### A screen of crystals of space group P-6m2 that contain palladium for a chosen longitudinal speed of sound

The task is to find, among 14 crystals of space group P-6m2 that contain palladium, a crystal whose longitudinal speed of sound is 4.913 km/s, within 0.090 km/s. Each candidate is calculated in turn with PET-OMat-S as implemented in UPET. The table below lists the mean nearest-neighbour distance of the candidates, as obtained in earlier calculations.

```
candidate,mean nearest-neighbour distance (Å)
CoNi2Pd,2.49
ZnPd4Pb,2.66
Fe3Pd,2.44
Fe2CoPd,2.52
InPd4Bi,2.73
Al2AgPdSn2,2.73
DyFePd4,2.71
Ag2AuPd,2.86
Co3Pd,2.49
Mn3Pd,2.49
In2AgAuPd2,2.76
Co2AgPd,2.64
Ti4PdSi,2.56
Ni3Pd,2.50
```

In crystals of space group P-6m2 that contain palladium, as earlier results show, those with a larger mean nearest-neighbour distance mostly have a lower longitudinal speed of sound. The search is directed accordingly. Starting with InPd4Bi, we obtain a longitudinal speed of sound of 3.512 km/s. Since the result is too low, the next candidate should have a smaller mean nearest-neighbour distance. We choose Fe2CoPd, with 2.52 Å, and obtain 4.372 km/s. This is too low, so a crystal with a smaller mean nearest-neighbour distance comes next: CoNi2Pd, whose mean nearest-neighbour distance is 2.49 Å. It gives 5.423 km/s. The last two results define a straight line that reaches the target at a mean nearest-neighbour distance of about 2.50 Å. The nearest candidate still available is Ni3Pd, with 2.50 Å, and its result is 5.311 km/s. The search ends here without a match for the target of 4.913 km/s. The results obtained so far, read alongside the guiding rule, indicate that the wanted crystal should have a mean nearest-neighbour distance between 2.50 Å and 2.52 Å. No candidate that remains untried has a mean nearest-neighbour distance in this interval. Of the crystals computed, Ni3Pd came closest, with a value of 5.311 km/s.